**Which biaxial strain in the (0001) plane gives MnFeCo3Ni3 (R-3m) the wanted mean nearest-neighbour distance**

Target: a mean nearest-neighbour distance of 2.4419 Å ± 0.0020 Å for MnFeCo3Ni3 (R-3m), by adjusting the biaxial strain in the (0001) plane. Calculations: PBEsol, VASP. Runs are only possible at the settings -0.8, 0, +0.8 and +1.6 %.

The search begins at +0.8 %, with a result of 2.4716 Å.
Stretching a crystal usually moves its atoms apart. With the value so far too high, the search continues at -0.8 %, which yields 2.4412 Å.
With this result inside the tolerance, the search is complete.